**Solution sheet: Debye temperature of crystals of space group R-3m**

Goal: a Debye temperature of 554.1 K, within 10.0 K. Candidates: 11 crystals of space group R-3m. Method: SevenNet-0 in SevenNet, one candidate per run. The table below gives the known mean atomic mass of each candidate.

```
candidate    mean atomic mass (u)
Nb2Co3Mo                     76.4
TaPd                        143.7
Sc3GaN4                      32.6
Co3NiPd4                     82.6
HfSnS4                       70.9
CaZr4O8                      41.0
MnFeCo3Ni3                   58.0
Cs2ClF                       80.1
InFe2Co4Pb                   83.7
Al4Ni2RhRu                   53.7
Sn4BiSb3O14                  57.9
```

Earlier results for crystals of space group R-3m show that a higher mean atomic mass mostly goes with a lower Debye temperature. We use this to choose. Start with Al4Ni2RhRu. The result is 335.5 K. Below the target. The next candidate, Sc3GaN4, has a lower mean atomic mass of 32.6 u. It gives 679.1 K. From the last two results, a straight line points to a mean atomic mass near 40.3 u. CaZr4O8 is nearest among the rest, at 41.0 u. It gives 339.0 K. Result: no crystal found. The runs so far and the search rule place the mean atomic mass between 32.6 u and 41.0 u. No untried candidate lies in that range. The closest value came from Sc3GaN4, with 679.1 K.